It was to be determined which of 11 crystals that contain phosphorus has a maximum zone-centre phonon frequency without LO shift of 683.34 cm⁻¹ within 10.00 cm⁻¹. Candidates were calculated one after the other using SevenNet at the SevenNet-l3i5 level. The candidates are listed below together with their volume per atom, taken from earlier calculations.

```
candidate,structure,volume per atom (Å³)
CdGeAsP,R3m,25.664
In3AsPN,P3m1,23.641
Lu3In2P5,C2/m,21.208
YMg2PO2,I4/mmm,15.050
AlP,zinc blende,20.798
GaB2SbP2,P3m1,16.408
In3As2P,Imm2,28.591
Li4Fe3MoP4,Amm2,14.183
B4AsP3,Amm2,12.322
Al2Ga3As4P,R3m,23.055
YSc3AlInP6,Pmm2,19.517
```

In earlier results for crystals that contain phosphorus, candidates with a larger volume per atom mostly showed a lower maximum zone-centre phonon frequency without LO shift. The search is directed accordingly. The search was started with In3AsPN. Its maximum zone-centre phonon frequency without LO shift was found to be 471.54 cm⁻¹. The value falls short of the target. Accordingly, YMg2PO2, whose volume per atom is smaller at 15.050 Å³, was calculated next and yielded 420.94 cm⁻¹. For YMg2PO2, the deviation from the target increased, in contradiction to the rule of thumb. Factors other than the volume per atom must contribute, and further candidates were considered. Since the last result was too low, a candidate with a smaller volume per atom was taken. For B4AsP3 (12.322 Å³), 681.25 cm⁻¹ was obtained. This crystal is therefore the one that was sought, and the search is ended.